## Searching crystals that contain hafnium for a given band gap

Which of 10 crystals that contain hafnium has a band gap of 0.20 eV, within 0.03 eV? The band gap is calculated with rev-vdW-DF2 in CP2K 2026.2, one candidate at a time. Structural relaxation preceded the calculations and was done with PBE+D3(BJ).

The following table gives the known mean atomic mass of every candidate.

```
candidate     structure  mean atomic mass (u)
ZrHfSnSe6          P3m1                    96
HfSnTe2Se2           Pm                   118
HfPt2SnS8          C2/m                    79
ZrHf4Ti3S16       P-3m1                    61
Hf4Se3S5           P3m1                    93
Hf2TiS6            C2/m                    66
ZrHfSnTe6          P3m1                   128
ZrHfSn2Se2S6       P3m1                    71
HfSnSe2S2            Pm                    87
ZrHfSn2S8            Pm                    64
```

For crystals that contain hafnium, earlier results suggest that a higher mean atomic mass usually comes with a smaller band gap, so the choice follows that trend. The first candidate is Hf2TiS6. Its band gap comes out as 0.31 eV. Since the value exceeds the target, we turn to a crystal with a higher mean atomic mass, HfPt2SnS8 (79 u). Its result is 0.54 eV. The result for HfPt2SnS8 does not follow the rule of thumb, since it is further from the target. The mean atomic mass is only part of the picture, and the search goes on. A candidate with a higher mean atomic mass should bring the value down. The next one is ZrHfSnSe6, whose mean atomic mass is 96 u, and it gives 0.21 eV. In total three runs were needed, and the crystal found is ZrHfSnSe6, with 0.21 eV.